We want to know the biaxial strain in the (001) plane at which NbAg (P4/mmm) has a mean nearest-neighbour distance of 2.697 Å, to within 0.008 Å. The runs below were done with PBEsol in VASP. Keep in mind that runs exist for -3, -1.5, 0, +1.5 and +3 % only.

The first run, at 0 %, gives 2.740 Å. At this point the result is too high. It is known that stretching a crystal usually moves its atoms apart. The search therefore continues with -3 %, and the value becomes 2.657 Å. From a linear estimate based on the last two runs, the target should lie at about -1.6 %. Running at -1.5 %, the closest available setting, gives 2.698 Å. With this result the target of 2.697 Å is met, and the search ends.

Here are all the runs from this section, in the order they were made.

| strain (%) | mean nearest-neighbour distance (Å) |
|---|---|
| 0 | 2.740 |
| -3 | 2.657 |
| -1.5 | 2.698 |